**Setting the volume per atom of MnBi (NiAs type) through adjustment of the pressure**

The question addressed here is which pressure gives MnBi (NiAs type) a volume per atom of 22.304 Å³, to within 0.080 Å³. Runs are carried out with PBEsol in SIESTA 5.4.2. The set of permitted settings is limited to 0, 1.5, 3, 4.5 and 6 GPa, and any run must use one of these.

The first run, at 6 GPa, gives 20.659 Å³.

The value so far is too low. Since pressure lowers the volume per atom, the next setting lies on the side this indicates, and 4.5 GPa gives 20.997 Å³.

On a linear estimate from the two most recent runs, the target lies near -1.3 GPa. A run at 0 GPa, the nearest available setting, gives 22.279 Å³.

The target is reached to within tolerance, and the search ends.

The following table sets out all of the runs above, in the order in which they were performed.

```
pressure (GPa)  volume per atom (Å³)
6                             20.659
4.5                           20.997
0                             22.279
```